Calculations with r2SCANh, performed in VASP for one candidate at a time, are used to find which of 10 crystals of four elements has a minimum direct gap of 4.01 eV to within 0.10 eV.

The candidates and their mean nearest-neighbour distance, as known from earlier calculations, are given in the table below.

| candidate | structure | mean nearest-neighbour distance (Å) |
|---|---|---|
| Sc2AgAsSe2 | I-4m2 | 2.600 |
| Sr2NbAlO6 | Fm-3m | 2.082 |
| Cu2ZnSnS4 | I-4 | 2.325 |
| NbAlPb2O6 | Fm-3m | 2.099 |
| HfZnCu2S4 | I-4 | 2.329 |
| Li2CdSiTe4 | I-42m | 2.613 |
| CdCu2SnS4 | I-42m | 2.359 |
| Ca2NbAlO6 | Fm-3m | 2.045 |
| CdAu2SiTe4 | I-42m | 2.626 |
| Li2CdSnS4 | I-42m | 2.423 |

For crystals of four elements, earlier results indicate that the minimum direct gap is mostly smaller where the mean nearest-neighbour distance is larger. This trend is used to choose the next candidate.

1. Starting with Sr2NbAlO6, one obtains a minimum direct gap of 4.34 eV.
2. Since the result is too high, the search moves to a larger mean nearest-neighbour distance. The candidate NbAlPb2O6, whose mean nearest-neighbour distance is 2.099 Å, gives 4.06 eV.

This result matches the target within the tolerance, so the crystal is the one being looked for. The search required two runs.